## Screening crystals that contain mercury for a wanted elastic constant C44

This search goes through 11 crystals that contain mercury to find one with an elastic constant C44 of 9 GPa, within 1 GPa. The elastic constant C44 is calculated for one candidate at a time, using SevenNet-0 in SevenNet 0.13.0.

For each candidate, the mean nearest-neighbour distance is already known from earlier calculations:

```
candidate      structure  mean nearest-neighbour distance (Å)
LuHgSn      half-Heusler                               2.9642
Cd7HgTe2S6          P3m1                               2.6069
Mg6HgO7           I4/mmm                               2.0966
HgSe         zinc blende                               2.7166
NaLiHg             P-6m2                               3.0472
Zn3CdHgS5            R3m                               2.4074
FeHgPt2           P4/mmm                               2.6758
Li2HgSiTe4         I-42m                               2.6344
Be7HgTe2S6          P3m1                               2.1542
NaCuHg             P-6m2                               2.8724
Ag2HgSiTe4         I-42m                               2.6666
```

To choose among the candidates, we lean on earlier results for crystals that contain mercury. In those, a larger mean nearest-neighbour distance mostly came with a lower elastic constant C44.

Our first calculation is for Ag2HgSiTe4. The result is 11 GPa.

That is too high, so we pick a crystal with a larger mean nearest-neighbour distance next: HgSe, whose mean nearest-neighbour distance is 2.7166 Å. It gives 13 GPa.

The result for HgSe moved away from the target, against the rule of thumb, so the mean nearest-neighbour distance is not all that counts here. We carry on with the search. To bring the value down, we choose a crystal with a larger mean nearest-neighbour distance, namely NaCuHg (2.8724 Å). The result is 9 GPa.

So this crystal matches within the tolerance, and the search stops here.